We search 12 crystals of space group P3m1 for a volume per atom of 33.54 Å³, allowing a tolerance of 0.70 Å³. Each candidate is treated individually with VASP at the PBE+rVV10L level.

The following table gives the known mean atomic mass for all candidates.

| candidate | mean atomic mass (u) |
|---|---|
| TiTeO | 63.82 |
| Mo2TeSe3 | 92.74 |
| ScAlN2 | 24.99 |
| IrTeO | 111.94 |
| PtSnS4 | 73.67 |
| Si2Sn | 58.29 |
| Bi2SbTe3 | 153.75 |
| AlInSbAs | 84.62 |
| Re2SeS3 | 91.26 |
| TaWTe2Se2 | 129.66 |
| Bi2SbSe3 | 129.44 |
| InAlN2 | 42.45 |

The choice of the next candidate is informed by earlier results for crystals of space group P3m1, in which the volume per atom tends to be larger where the mean atomic mass is higher.

We begin with TaWTe2Se2, for which the volume per atom comes out as 23.87 Å³. The result being too low, the search proceeds to Bi2SbTe3, whose mean atomic mass of 153.75 u is higher. It returns 33.95 Å³. With this result, the desired crystal has been found after two runs in total.